Calculations with MACE-MPA-0 in MACE 0.3.16 are used to determine the biaxial strain in the (0001) plane at which LaGaO3 (R-3c) attains a mean nearest-neighbour distance of 2.0921 Å, to within 0.0020 Å. The calculations, however, can be carried out only at the settings -1.5, -0.75, 0, +0.75 and +1.5 %, and the answer must therefore be sought among these values.

The first run, at 0 %, gives 2.0838 Å. It is known that stretching a crystal usually moves its atoms apart. With the current value too low, this fixes the side on which the search must continue, and the run with +0.75 % returned 2.0927 Å.

With this value inside the tolerance, the search comes to an end. The setting that gives exactly 2.0921 Å lies, by interpolation between the runs, at about +0.699 %.